Finding the biaxial strain in the (11-20) plane that gives WMoN2 (P-3m1) a chosen density

Our task is to find the biaxial strain in the (11-20) plane that brings the density of WMoN2 (P-3m1) to 12.36 g/cm³, within 0.02 g/cm³. Each trial is a calculation with SevenNet-0, run in SevenNet. The available settings are limited to -2, -1, 0, +1 and +2 %. Other settings cannot be computed.

At 0 %, the starting point, the value comes out as 12.41 g/cm³.

Here the result is too high. Since stretching a crystal usually lowers its density, we can tell where to look rather than guess. The next run uses +2 %, and it yields 12.16 g/cm³.

With the target between the results at 0 % and +2 %, the obvious next step is +1 %. It yields 12.29 g/cm³.

We have now tried 0 % and +1 %, which sit next to each other among the settings. Their results lie on either side of 12.36 g/cm³, but neither is close enough. The best we can report is 0 %, with 12.41 g/cm³. A straight line between the two points meets the target at roughly +0.4 %.